**Determination of the biaxial strain in the (010) plane at which Zn3HgS4 (Pm) reaches a specified maximum zone-centre phonon frequency without LO shift**

This entry records the search for the biaxial strain in the (010) plane at which the maximum zone-centre phonon frequency without LO shift of Zn3HgS4 (Pm) reaches 339.94 cm⁻¹, within 0.90 cm⁻¹. Each run is a PBEsol calculation performed in the unnamed code. Calculations are available only at the following settings: 0, +1, +2 and +3 %.

The first run, at +2 %, gives 327.68 cm⁻¹.

As the result falls short of the target and the direction of change is not yet known, a further run follows at +1 %, giving 333.92 cm⁻¹.

The straight line defined by the last two runs meets the target at approximately 0.0 %. The next run is therefore made at 0 %, the nearest available setting, giving 339.58 cm⁻¹.

The result is within the tolerance, so no further run is needed. In total, three runs were made.

The table that follows gathers all of the runs described above, in their original order.

```
strain (%)	max. phonon at Γ, no LO shift (cm⁻¹)
2	327.68
1	333.92
0	339.58
```